**Tuning the lattice parameter a of HfTeSe (C2/m) by pressure**

Using SCAN+rVV10 in VASP, we looked for the pressure at which the lattice parameter a of HfTeSe (C2/m) comes to 13.712 Å, allowing a deviation of 0.040 Å. The available runs are restricted to 0, 2, 4 and 6 GPa, and intermediate settings were not computed.

A first calculation at 0 GPa yields 14.540 Å. The value so far is too high, and since pressure usually shortens the lattice parameters, the next run moved to 2 GPa, which gave 14.097 Å. A straight line through the last two runs reaches the target at about 3.7 GPa. The nearest available setting is 4 GPa, which gives 13.875 Å. By a linear estimate from the last two results the target lies near 5.5 GPa, so the next run was at 6 GPa, the closest available, giving 13.715 Å. The target, 13.712 Å, is thus reached within the tolerance after four runs, and the search ends.

For reference, the runs just described are summarised below in the order in which they were performed.

\begin{tabular}{lr}
\hline
pressure (GPa) & a (Å) \\
\hline
0 & 14.540 \\
2 & 14.097 \\
4 & 13.875 \\
6 & 13.715 \\
\hline
\end{tabular}